This search looks for a crystal with a band gap of 0.90 eV, within 0.20 eV, among 8 sheets that contain barium. The band gap is calculated with r2SCAN in the unnamed code, one candidate at a time.

Earlier calculations give the mean nearest-neighbour distance for every candidate. They are listed below.

```
candidate     mean nearest-neighbour distance (Å)
BaBiS2F                                      2.62
Ba3CaBi4S8F4                                 2.54
BaCaBi2S4F2                                  2.52
BaSrI2F2                                     2.86
BaSr3I4F4                                    2.83
BaCa3Bi4S8F4                                 2.51
BaIF                                         2.97
Ba3SrI4F4                                    2.89
```

Among sheets that contain barium, a larger mean nearest-neighbour distance mostly goes with a larger band gap. The search uses this to choose the next candidate.

The search begins with BaSr3I4F4, which gives a band gap of 5.06 eV.

This result is too high. The next candidate therefore has a smaller mean nearest-neighbour distance. It is BaCaBi2S4F2, with a mean nearest-neighbour distance of 2.52 Å. Its result is 1.15 eV.

The target is lower than this result. The next choice is BaCa3Bi4S8F4, whose mean nearest-neighbour distance is smaller, at 2.51 Å. It gives 0.92 eV.

The sought crystal has been found. No further candidates are checked.